Determination of the biaxial strain in the (001) plane at which BAs (zinc blende) attains a specified bulk modulus

Calculations with PBEsol, carried out in Quantum ESPRESSO 7.5, were used to determine the biaxial strain in the (001) plane at which the bulk modulus of BAs (zinc blende) equals 120.83 GPa within 2.00 GPa. Calculations are available only at the following settings: -2.4, -1.2, 0, +1.2 and +2.4 %.

A first calculation at 0 % gives 140.93 GPa.

This is above the target. Since one run does not show which direction to take, a second run is made at +2.4 %, giving 121.58 GPa. The result is close enough to 120.83 GPa, so no further runs are needed. The search took two runs.